The task is to find the biaxial strain in the (001) plane at which BaCaMg4As4 (P2/m) has a band gap of 0.977 eV, give or take 0.010 eV. We use PBEsol in Quantum ESPRESSO and try one setting after another. Only -2.4, -1.6, -0.8 and 0 % are available as settings for the runs, and any answer must be chosen from among them.

The first run is made at −2.4 % and gives a value of 0.826 eV. Since the first run sat at the edge of the available settings and its value was too low, all remaining candidates lie on one side. Of these, −0.8 % comes next, and it gives 0.974 eV. That result is close enough to the target, 0.977 eV, and the search ends after two runs.